Search over 12 crystals that contain zirconium. Target formation energy: -1.6730 eV/atom within 0.1000 eV/atom. Each candidate is a separate PBE calculation in VASP. Earlier calculations give the mean nearest-neighbour distance for every candidate. These values are listed here.

```
candidate,structure,mean nearest-neighbour distance (Å)
Zr2NiPtSi4,Pm,2.5261
ZrHfTaO6,P-3m1,2.1770
Ca2ZrPbO6,P4/mmm,2.2477
Zr2HfSiO8,P-4m2,1.9892
ZrRuN2,P-6m2,2.2274
Zr3TiN4,I4/mmm,2.2456
ZrHfNbNiSi4,Pm,2.4832
La2Zr3ZnO10,I-4m2,2.1076
ZrHf3CN3,Amm2,2.2688
NaLaZrHfO6,I-4,2.1793
Cs2ZrAsP,Immm,2.9852
Zr2NbN3,P-3m1,2.2584
```

Earlier results for crystals that contain zirconium show a trend. Those with a larger mean nearest-neighbour distance mostly have a higher formation energy. This guides the choice of the next candidate. Starting candidate: Zr2NiPtSi4, with -0.6700 eV/atom. That is too high. Next comes a crystal with a smaller mean nearest-neighbour distance: ZrHf3CN3, at 2.2688 Å. It gives -1.6134 eV/atom. The target was -1.6730 eV/atom. This crystal meets it. No further candidates are needed.